Which of 10 crystals that contain nickel has a volume per atom of 9.0 Å³? A deviation of up to 0.2 Å³ is accepted. The volume per atom is computed with RPBE in the unnamed plane-wave code, for one crystal after another.

The search uses the known mean atomic mass of each candidate, given below.

```
candidate	structure	mean atomic mass (u)
FeNi3	Cu3Au type	58
Ni3Si	Cu3Au type	51
AlNi	CsCl type	43
TiNi	CsCl type	53
NiO	rock salt	37
ZnNi	P4/mmm	62
NiSi	Pnma	43
BeNi	CsCl type	34
AlNi3	Cu3Au type	51
NiPt	P4/mmm	127
```

Earlier results cover crystals that contain nickel. They show that a higher mean atomic mass mostly comes with a larger volume per atom. The workflow uses this to pick candidates.

The search starts with AlNi. The result is 12.4 Å³.

The value exceeds the target. A crystal with a lower mean atomic mass is chosen next: BeNi, at 34 u. It gives 9.1 Å³.

This crystal is the one that was looked for. The search ends here.